I want to find which of 11 crystals of two elements has a maximum zone-centre phonon frequency without LO shift of 657 cm⁻¹, within 20 cm⁻¹. I calculate the maximum zone-centre phonon frequency without LO shift one candidate at a time with PET-MAD-S 1.6+D3(BJ) in UPET.

From earlier calculations I already have the bulk modulus for every candidate, listed below.

| candidate | bulk modulus (GPa) |
|---|---|
| HfO2 (P4_2/nmc) | 203.10 |
| AlSb (zinc blende) | 52.20 |
| ZnTe (wurtzite) | 49.56 |
| Ga2Se5 (C2/m) | 22.63 |
| ZnO (zinc blende) | 149.98 |
| ZrO2 (P4_2/nmc) | 182.33 |
| Sb2Se3 (R-3m) | 37.96 |
| AlSb (wurtzite) | 53.07 |
| InN (wurtzite) | 142.78 |
| InSe (C2/m) | 29.13 |
| B6Sb (R-3m) | 179.45 |

For crystals of two elements, earlier results suggest that the maximum zone-centre phonon frequency without LO shift is mostly higher when the bulk modulus is higher. I pick the next candidate with this in mind.

1. The first candidate is AlSb (zinc blende), and its maximum zone-centre phonon frequency without LO shift comes out as 311 cm⁻¹.
2. That is too low, so I take a crystal with a higher bulk modulus: ZnO, with 149.98 GPa. It gives 397 cm⁻¹.
3. The result is too low. Next is HfO2, whose bulk modulus is higher at 203.10 GPa, and it gives 690 cm⁻¹.
4. Going by a straight line through the last two results, the target lies near a bulk modulus of 197.12 GPa. The closest remaining candidate is ZrO2, at 182.33 GPa, which gives 653 cm⁻¹.

The result for ZrO2 is 653 cm⁻¹, which meets the target. In total I made four runs.